The task is to find which of 13 crystals that contain aluminium has a minimum direct gap of 2.482 eV, within 0.080 eV. The minimum direct gap is computed with SCAN in GPAW, one candidate at a time. Structural relaxation was done separately, with PBEsol, ahead of the calculations reported here.

We already have the mean atomic mass for all candidates, as listed here.

```json
[
  {"candidate": "Al4AsP3", "structure": "P3m1", "mean atomic mass (u)": 34.5},
  {"candidate": "Al2SbAs", "structure": "R3m", "mean atomic mass (u)": 62.7},
  {"candidate": "Al2GaIn2Sb5", "structure": "C2", "mean atomic mass (u)": 96.2},
  {"candidate": "LiAlS2", "structure": "Pmmm", "mean atomic mass (u)": 24.5},
  {"candidate": "Al2BP3", "structure": "Imm2", "mean atomic mass (u)": 26.3},
  {"candidate": "InAlN2", "structure": "P3m1", "mean atomic mass (u)": 42.5},
  {"candidate": "AlGa2As2P", "structure": "P3m1", "mean atomic mass (u)": 57.9},
  {"candidate": "Al3As2P", "structure": "I-4m2", "mean atomic mass (u)": 43.6},
  {"candidate": "GaAlSb2", "structure": "R3m", "mean atomic mass (u)": 85.1},
  {"candidate": "AlPO4", "structure": "I-4", "mean atomic mass (u)": 20.3},
  {"candidate": "Al2InSbAs2", "structure": "P3m1", "mean atomic mass (u)": 73.4},
  {"candidate": "AlInCu2O4", "structure": "P-3m1", "mean atomic mass (u)": 41.6},
  {"candidate": "ScAlCu2O4", "structure": "P-3m1", "mean atomic mass (u)": 32.9}
]
```

Earlier results for crystals that contain aluminium show that those with a higher mean atomic mass mostly have a smaller minimum direct gap. We use this to guide the choice of the next candidate.

Starting with AlPO4, we obtain 6.353 eV. Since the value is too high, the next choice is GaAlSb2, whose mean atomic mass of 85.1 u is higher. It yields 0.389 eV. A straight line through the last two results suggests a mean atomic mass near 62.4 u. Al2SbAs, at 62.7 u, is the nearest remaining candidate and yields 0.812 eV. Too low. We move to a crystal with a lower mean atomic mass, namely Al4AsP3 (34.5 u), which gives 2.481 eV. That meets the requirement, and this crystal is the one the search was after. The search took four runs.